This memo records a search for the biaxial strain in the (001) plane at which In3Se2S (Cm) has an in-plane stress of 1.31 GPa, within 0.30 GPa, using SevenNet-0+D3(BJ) in SevenNet. The accessible settings are limited to -3, -1.5, +1.5 and +3 %.

A first calculation at −3 % returns −3.23 GPa. The current value is too low. Since more stretching needs more tensile stress, the next run uses −1.5 %. It gives −1.50 GPa.

A straight line through the last two runs reaches the target at about +0.9 %. The nearest available setting is +1.5 %, which gives 1.21 GPa. 1.21 GPa at +1.5 % is within tolerance. The search is complete.